The goal: among 13 elemental crystals, find a Sommerfeld coefficient of 3.3 mJ/(K²·mol of atoms). Within 0.3 mJ/(K²·mol of atoms) is fine. The Sommerfeld coefficient comes from PBEsol+DMFT, run in w2dynamics 1.1.5 on the bands of Quantum ESPRESSO 7.5, candidate by candidate. One thing to know: the crystal structures came from an earlier relaxation with r2SCAN. The DMFT results are for the paramagnetic state at 600 K.

First, the maximum instantaneous d-shell moment of each candidate. These come from earlier calculations.

```json
[
  {"candidate": "Pd (hcp)", "max. instantaneous moment of a d shell (μB)": 0.7},
  {"candidate": "Mo (fcc)", "max. instantaneous moment of a d shell (μB)": 1.8},
  {"candidate": "Mo (Fddd)", "max. instantaneous moment of a d shell (μB)": 1.8},
  {"candidate": "Ru (hcp)", "max. instantaneous moment of a d shell (μB)": 1.6},
  {"candidate": "Nb (fcc)", "max. instantaneous moment of a d shell (μB)": 1.8},
  {"candidate": "Pd (R-3m)", "max. instantaneous moment of a d shell (μB)": 0.7},
  {"candidate": "Rh (P6_3/mmc)", "max. instantaneous moment of a d shell (μB)": 1.3},
  {"candidate": "Rh (bcc)", "max. instantaneous moment of a d shell (μB)": 1.3},
  {"candidate": "Pd (P6_3/mmc)", "max. instantaneous moment of a d shell (μB)": 0.7},
  {"candidate": "Nb (hcp)", "max. instantaneous moment of a d shell (μB)": 1.8},
  {"candidate": "Mo (bcc)", "max. instantaneous moment of a d shell (μB)": 1.8},
  {"candidate": "Ti (Ibam)", "max. instantaneous moment of a d shell (μB)": 1.7},
  {"candidate": "Rh (hcp)", "max. instantaneous moment of a d shell (μB)": 1.3}
]
```

Earlier results for elemental crystals show a pattern. Those with a larger maximum instantaneous d-shell moment mostly have a smaller Sommerfeld coefficient. We use that to pick the next candidate. The first run is Rh (bcc), and it gives 10.6 mJ/(K²·mol of atoms). The value is too high, so we move to a larger maximum instantaneous d-shell moment. We take Mo (fcc) (1.8 μB) and get 3.4 mJ/(K²·mol of atoms). That does it. The value for Mo (fcc) is 3.4 mJ/(K²·mol of atoms), within range of 3.3 mJ/(K²·mol of atoms).